The biaxial strain in the (100) plane at which Na2PtH4 (I4/mmm) attains a prescribed strain normal to the plane

The question is at which biaxial strain in the (100) plane the strain normal to the plane of Na2PtH4 (I4/mmm) reaches 0.604 %, within 0.200 %. It is answered by calculations with PET-OMAD-S in UPET 0.3.1. At settings other than -3, -1.5, +1.5 and +3 %, no runs could be done.

At +1.5 %, the first calculation yields -0.743 %. The current result is too low, and a crystal that is stretched in a plane usually gets thinner across it. This fixes the side on which the next setting is chosen. At -1.5 % the calculation gives 0.736 %. With this value the tolerance is met, and the search is complete. By interpolation between the runs, the setting that gives exactly 0.604 % is about -1.23 %.